# Determination of the strain along [010] under uniaxial stress at which W4Se5S3 (Cm) attains a target uniaxial stress

Calculations with GFN1-xTB in tblite 0.8.0 were used to find the strain along [010] under uniaxial stress that brings the uniaxial stress of W4Se5S3 (Cm) to 4.634 GPa within 0.600 GPa. Calculations are available only at -3, -1.5, +1.5 and +3 %.

Starting at +1.5 %, the calculation gives 2.595 GPa. Because more stretching needs more tensile stress and the present value is too low, setting +3 % was taken next. It gave 4.864 GPa. The result agrees with the target of 4.634 GPa within the tolerance, so no further runs were made. An interpolation between the runs gives about +2.85 % as the setting for exactly 4.634 GPa.